Selecting from crystals with the wurtzite structure by effective electron mass

With LDA in FLEUR, the effective electron mass of 10 crystals with the wurtzite structure is calculated in turn to find one within 0.010 mₑ of 0.050 mₑ. These calculations use structures previously relaxed with PBEsol.

The table lists the minimum direct gap of each candidate from earlier calculations.

```json
[
  {"candidate": "CdTe", "minimum direct gap (eV)": 0.5},
  {"candidate": "BAs", "minimum direct gap (eV)": 2.2},
  {"candidate": "BP", "minimum direct gap (eV)": 2.7},
  {"candidate": "ZnS", "minimum direct gap (eV)": 2.0},
  {"candidate": "AlN", "minimum direct gap (eV)": 4.1},
  {"candidate": "BN", "minimum direct gap (eV)": 8.2},
  {"candidate": "MgO", "minimum direct gap (eV)": 3.4},
  {"candidate": "CdS", "minimum direct gap (eV)": 0.9},
  {"candidate": "ZnTe", "minimum direct gap (eV)": 1.1},
  {"candidate": "AgCl", "minimum direct gap (eV)": 0.9}
]
```

For crystals with the wurtzite structure, earlier results link a larger minimum direct gap to a larger effective electron mass in most cases, which guides the choice of candidate.

1. The first candidate is BAs, with an effective electron mass of 0.317 mₑ.
2. This is more than the target, which points toward a smaller minimum direct gap. CdTe, with 0.5 eV, gives 0.047 mₑ.

That meets the target of 0.050 mₑ, and the search stops after two runs.